## Matching a required maximum gap near the Fermi level across boron-doped crystals

Which of the 14 boron-doped crystals has a maximum gap near the Fermi level of 1.205 eV, within 0.060 eV? To answer this, candidates were calculated one after another with r2SCAN in VASP.

For reference, the previously calculated distance to the site's neighbours of each candidate is given in the table.

\begin{tabular}{lrrr}
\hline
candidate & crystal structure & defect & mean distance to neighbours (Å) \\
\hline
Si5SnC6 & P3m1 & B-doped, cell of 48 atoms & 1.955 \\
GeSiC2 & P-4m2 & B-doped, cell of 32 atoms & 1.966 \\
Si3GeO8 & C2 & B-doped, cell of 24 atoms & 1.453 \\
Be3Te2S & Cc & B-doped, cell of 36 atoms & 2.017 \\
MnGeO3 & R-3 & B-doped, cell of 40 atoms & 2.132 \\
CdGeP2 & I-42d & B-doped, cell of 32 atoms & 2.021 \\
Si7SnC8 & Cm & B-doped, cell of 32 atoms & 1.966 \\
GeC7 & P-43m & B-doped, cell of 64 atoms & 1.607 \\
ScZnInO4 & R3m & B-doped, cell of 28 atoms & 1.506 \\
SiSn5C6 & P31m & B-doped, cell of 36 atoms & 2.181 \\
HfSiC2 & R3m & B-doped, cell of 28 atoms & 1.839 \\
Si3Sn3N8 & Pm & B-doped, cell of 28 atoms & 1.635 \\
Cu2HgSiTe4 & I-42m & B-doped, cell of 32 atoms & 2.318 \\
Si5GeSnC5 & R3 & B-doped, cell of 24 atoms & 1.697 \\
\hline
\end{tabular}

In previous work on boron-doped crystals, crystals with a larger distance to the site's neighbours were found for the most part to have a smaller maximum gap near the Fermi level. This observation informed the order in which candidates were examined.

The initial candidate was B-doped Si3Sn3N8, whose maximum gap near the Fermi level came out at 1.688 eV. To lower the value, a candidate with a larger distance to the site's neighbours was selected. B-doped HfSiC2, with 1.839 Å, gave 1.247 eV. As the value lies within the tolerance, this is the crystal sought, found after two runs.